The aim is to find the biaxial strain in the (001) plane at which the mean nearest-neighbour distance of WMoSi3Ge (Cm) equals 2.6223 Å to within 0.0020 Å. Calculations were performed with PET-MAD-S 1.6 in UPET. The computed settings are restricted to 0, +1, +2 and +3 %.

The first run, at +1 %, gives 2.6010 Å. The value obtained so far is too low, and stretching a crystal usually moves its atoms apart. The search therefore moved to +3 %, where the result is 2.6221 Å. This is within the tolerance, and the search ends after two runs.